**Which of the crystals of space group Cm has the wanted effective electron mass**

Which of these 8 crystals of space group Cm has an effective electron mass of 0.178 mₑ, within 0.010 mₑ? To find out, we calculate the effective electron mass candidate by candidate, with SCAN in GPAW. We take the crystal structures as relaxed earlier with r2SCAN. The table below summarizes the band gap of each candidate, taken from earlier calculations.

```
candidate   band gap (eV)
In5AsP4              0.67
In2SiGeO7            3.07
CaMg2CdS4            2.98
CaMg2CdTe4           2.16
Cd4TeSe3             0.68
CaMg2CdSe4           2.41
AlGaInN3             1.66
CaMg2CdO4            2.23
```

The choice is guided by what earlier results show for crystals of space group Cm. Within this group, a larger band gap mostly comes with a larger effective electron mass.

Our starting candidate is CaMg2CdS4. Its effective electron mass turns out to be 0.276 mₑ. We are above the target, and a crystal with a smaller band gap comes next: CaMg2CdTe4, at 2.16 eV. Its result is 0.206 mₑ. The last two results give a linear estimate. The target should lie at a band gap of about 1.83 eV. Among those left, AlGaInN3 is closest at 1.66 eV. It yields 0.182 mₑ. With this, the target of 0.178 mₑ is met, and the search among the crystals ends.